### Searching crystals that contain lead for a target band gap

One at a time, 8 crystals that contain lead are calculated with HSE06@PBE in GPAW until one shows a band gap of 2.89 eV, within 0.06 eV. The structures used here had been relaxed beforehand with PBEsol. Listed below is the mean atomic mass of every candidate, which is known in advance.

| candidate | mean atomic mass (u) |
|---|---|
| CdSnPbCl6 (P312) | 72.34 |
| TaAlPb2O6 (P4/mmm) | 71.83 |
| SiGe2PbO8 (P3m1) | 42.38 |
| Si5PbN8 (Pm) | 32.83 |
| ZnPbS2 (Cm) | 84.17 |
| Cs2GePbI6 (Fm-3m) | 130.71 |
| Si2SnPbO8 (Imm2) | 42.51 |
| Cs2Pb2I3Cl3 (P-4m2) | 116.73 |

For crystals that contain lead, earlier results indicate that the band gap is mostly smaller where the mean atomic mass is higher. The search uses this as a guide. Calculated first, CdSnPbCl6 gives 2.57 eV. Since the result is too low, the next candidate has a lower mean atomic mass. This is Si2SnPbO8, at 42.51 u, and it gives 3.03 eV. That is too high, so a crystal with a higher mean atomic mass comes next: TaAlPb2O6, whose mean atomic mass is 71.83 u. It gives 2.93 eV. Since this is within the tolerance of the target value, this crystal is the one that was looked for, found after three runs.